# Screening crystals that contain gallium for a given mean nearest-neighbour distance

The aim is to find which of 8 crystals that contain gallium has a mean nearest-neighbour distance of 2.3972 Å, within 0.0300 Å. The mean nearest-neighbour distance is calculated for one candidate at a time, with PET-MAD-S 1.6 in UPET.

Each candidate's mean atomic mass is already available. The values are given below.

| candidate | structure | mean atomic mass (u) |
|---|---|---|
| Al2GaAsP2 | I-4m2 | 43.43 |
| Ga2BSbP2 | P1 | 55.66 |
| GaInTe2 | P4/mmm | 109.94 |
| Al6GaAs6N | Cm | 49.65 |
| YGaAs2 | P-4m2 | 77.12 |
| GaPb | CsCl type | 138.46 |
| Ga5Sb4As | Cm | 91.06 |
| AlGa2AsP2 | P3m1 | 50.55 |

Among crystals that contain gallium, a higher mean atomic mass mostly goes with a larger mean nearest-neighbour distance, as earlier results show. The search uses this to choose the next candidate. The first candidate, GaInTe2, gives 3.0305 Å. The result is above the target. The next candidate, AlGa2AsP2, has a lower mean atomic mass of 50.55 u and gives 2.3815 Å. This value is within the tolerance. The search thus ends after two runs with this crystal.